We want the band gap of Al3InO6 (R3) at 3.34 eV, within 0.01 eV, and need the biaxial strain in the (10-10) plane that gets us there. Method: PBE, program: CP2K. The available settings are limited to -1.5, -0.75, 0, +0.75 and +1.5 %, and the answer must be sought among these.

Starting point +0.75 %, result 3.43 eV. Too high so far. To see which direction helps, a second run at 0 %: 3.49 eV. From a straight line through the two latest results, the target should be near +1.88 %. At +1.5 %, the closest option, the result is 3.35 eV. That matches 3.34 eV within the tolerance. Search finished.